**Which pressure gives InSbTe3 (Cm) the wanted volume per atom**

The question is at which pressure the volume per atom of InSbTe3 (Cm) reaches 34.9 Å³, within 0.2 Å³. I answered it with PBEsol calculations in GPAW. Only 0, 0.5, 1 and 2 GPa are available as settings for the runs.

A first calculation at 0 GPa returns 36.2 Å³. So far the value is too high. The next setting follows from the fact that pressure lowers the volume per atom, which points to 1 GPa. Its result is 34.2 Å³. A linear estimate from the last two points puts the target near 0.65 GPa. The closest setting that can be run is 0.5 GPa, and it gives 35.0 Å³. That result is within the tolerance of the target, which ends the search.